The mean nearest-neighbour distance of GaSb (zinc blende) as a function of biaxial strain in the (001) plane

We want to find the biaxial strain in the (001) plane at which the mean nearest-neighbour distance of GaSb (zinc blende) comes to 2.6344 Å, to within 0.0020 Å, and use PBEsol calculations in Quantum ESPRESSO for this purpose. Runs exist for -3.6, -2.4, -1.2 and 0 % and for no other settings, so the question has to be answered on this grid.

A first calculation at 0 % yields 2.6463 Å.

As stretching a crystal usually moves its atoms apart, and the present value is too high, the search moves towards -2.4 %. With this setting we obtain 2.6229 Å.

From a straight line through the two latest points, the target should lie near -1.2 %. The closest setting available, -1.2 %, yields 2.6342 Å.

The result therefore meets the target of 2.6344 Å within the tolerance, and we end the search.